# Pressure required for a target band gap in K5LiSe3 (P-62m)

Calculations with PBE in VASP are used to find the pressure at which K5LiSe3 (P-62m) has a band gap of 1.465 eV, within 0.005 eV. Runs are restricted to 0, 1, 2 and 3 GPa.

The first run, at 0 GPa, gives 1.386 eV. The first run was made at one end of the available settings, and its value was too low. Only settings on one side remain, so 1 GPa was run next. It gave 1.436 eV. A straight line through the last two runs reaches the target at about 1.6 GPa. The nearest available setting, 2 GPa, gives 1.466 eV. The tolerance is met, and the search is concluded after three runs.